# Locating a target minimum direct gap among crystals that contain zinc

Here the task is to find, among 10 crystals that contain zinc, a crystal with a minimum direct gap of 3.36 eV, within 0.10 eV. The minimum direct gap is calculated in the unnamed plane-wave code with HSE06, candidate by candidate. Before these calculations, the structures were relaxed with LDA.

The search can draw on the mean atomic mass of each candidate, already known and given in the table below.

```
candidate	structure	mean atomic mass (u)
ZnO	wurtzite	40.7
BaSr2Zn3O6	C2	50.4
MgZn3Cd2Se6	P31m	76.6
ZnIn2SiO6	I4/m	41.9
MgZn3Hg2Se6	P31m	91.3
ZnCdTeSe	R3m	96.1
CaZnO2	P3m1	34.4
Zn2AsBr	R3m	71.4
MgZn3Be2Se6	P31m	59.4
MgZn3Sn2Se6	P31m	77.6
```

Earlier results for crystals that contain zinc show that those with a higher mean atomic mass mostly have a smaller minimum direct gap. This relation guides the choice among the candidates.

The search starts with BaSr2Zn3O6, which gives 4.04 eV.

Too high a result calls for a higher mean atomic mass. The choice falls on MgZn3Be2Se6, whose mean atomic mass is 59.4 u, and it gives 3.44 eV.

This crystal meets the target, and the search ends after two runs.